**Finding a crystal with a given maximum zone-centre phonon frequency without LO shift among crystals of three elements**

PET-OMat-S+D3(BJ) calculations in UPET, done one candidate at a time, are used to find which of 11 crystals of three elements has a maximum zone-centre phonon frequency without LO shift within 10 cm⁻¹ of 353 cm⁻¹.

For each candidate, the volume per atom is available from earlier calculations:

```
candidate,volume per atom (Å³)
W2MoSi6 (C222),13.14
Zn4Te3S (Cm),25.91
YClO (P4/nmm),16.57
ZrSiTe (P4/nmm),20.26
Zn2SeS (P3m1),21.05
LaInSe3 (Pnma),26.06
GaInSe2 (P-3m1),26.99
WTeS (R3m),20.63
Zn5Te3S2 (R3m),24.61
SrTiO3 (cubic perovskite),12.01
Sc4InN5 (I4/m),11.52
```

The choice is guided by earlier results for crystals of three elements, in which a larger volume per atom mostly goes with a lower maximum zone-centre phonon frequency without LO shift. We start with W2MoSi6, which gives 437 cm⁻¹. Since the result is above the target, the next candidate should have a larger volume per atom. We choose YClO (16.57 Å³), which gives 515 cm⁻¹. The result for YClO moved away from the target, against the rule of thumb, so the volume per atom is not the only factor. We continue the search. Since the result is above the target, the next candidate should have a larger volume per atom. We choose Zn5Te3S2 (24.61 Å³), which gives 319 cm⁻¹. The result is too low. Going to a smaller volume per atom leads us to Zn2SeS (volume per atom 21.05 Å³), with a result of 332 cm⁻¹. This is too low, so we move to a crystal with a smaller volume per atom: ZrSiTe, with 20.26 Å³. It gives 348 cm⁻¹. This meets the target: ZrSiTe has 348 cm⁻¹, found in five runs.